This memo describes a search for the biaxial strain in the (010) plane at which WMo3S8 (Pmm2) has an in-plane stress of -6.4 GPa, with a tolerance of 0.6 GPa. The calculations use PBE+D3(BJ) in VASP. Only the following settings can be evaluated: -2, -1, +1 and +2 %.

At -1 %, the initial run gives -3.0 GPa.

At this stage the result is too high. It is known that more stretching needs more tensile stress. The search therefore moves to -2 %, where the value is -6.2 GPa.

The result is close enough to the target, and the search stops after two runs.